Which of 13 crystals that contain cadmium has an elastic constant C33 of 54.40 GPa, within 9.00 GPa? The elastic constant C33 is calculated for one candidate at a time, with MACE-MPA-0 in MACE. The following table shows the formation energy for each candidate, taken from earlier calculations.

| candidate | formation energy (eV/atom) |
|---|---|
| BeCd3Se2S2 (P3m1) | -0.6068 |
| MgAl3GaCdO8 (R3m) | -2.6286 |
| MnAlCdCu (P4mm) | -0.0498 |
| Ga2Cd3O6 (R3m) | -1.4334 |
| AlIn3Cd2O8 (R-3m) | -1.8242 |
| NaCdSi (P4/nmm) | 0.0964 |
| GaCd2AgS4 (I-42m) | -0.5872 |
| Mg2ZnCdSe4 (R-3m) | -0.8244 |
| TiCdTeO2 (P4/mmm) | -1.5181 |
| Al2Cd3O6 (R3m) | -1.8698 |
| MgCd3Se2S2 (P3m1) | -0.7932 |
| CdSnP2 (R3m) | -0.0498 |
| CdPb2Se3 (P-3m1) | -0.5390 |

Among crystals that contain cadmium, a higher formation energy mostly goes with a lower elastic constant C33, according to earlier results. The search made use of this.

1. First, AlIn3Cd2O8 is tried. It gives an elastic constant C33 of 217.43 GPa.
2. The result is too high. The next crystal, CdPb2Se3, has a higher formation energy of -0.5390 eV/atom. It yields 70.87 GPa.
3. This exceeds the target. MnAlCdCu is chosen next, since its formation energy of -0.0498 eV/atom is higher. The result is 130.25 GPa.
4. The result for MnAlCdCu goes against the rule of thumb. It lies further from the target. Factors other than the formation energy matter as well. The search goes on. Since the value is above the target, a crystal with a higher formation energy comes next. NaCdSi, whose formation energy is 0.0964 eV/atom, yields 52.46 GPa.

This crystal is the one sought. The search needed four runs in total.